## Tuning the maximum zone-centre phonon frequency without LO shift of TiCu (P4/nmm) through the biaxial strain in the (110) plane

At which biaxial strain in the (110) plane does the maximum zone-centre phonon frequency without LO shift of TiCu (P4/nmm) reach 276.6 cm⁻¹, within 0.7 cm⁻¹? We answer this with a series of SevenNet-l3i5 calculations in SevenNet. Runs were possible at -3, -1.5, 0, +1.5 and +3 % and at no other settings, which limits the question to these points.

A first calculation at 0 % gives 288.0 cm⁻¹. This is too high, and a single run does not show which way to go, so a second run is made at −3 %. It gives 291.5 cm⁻¹.

The previous step moved away from the target, so we turn to +1.5 %, on the opposite side, which yields 283.6 cm⁻¹. The direction was right, the distance not yet sufficient, so the next run at +3 % gives 276.9 cm⁻¹. This lies within the tolerance, so the search ends here.